Using UPET 0.3.1 with PET-OMat-S, we looked for the biaxial strain in the (110) plane at which ZrZnNi4 (F-43m) attains a volume per atom of 13.04 Å³, accepting results within 0.02 Å³. Runs are available at -0.8, 0, +0.8 and +1.6 % and at no other settings.

At 0 %, the starting point, the result is 12.91 Å³. The value so far is too low. Since stretching a crystal usually gives it more volume, the next run moved to +0.8 %, which gave 13.04 Å³. The result falls within the tolerance, so this setting is the one we keep.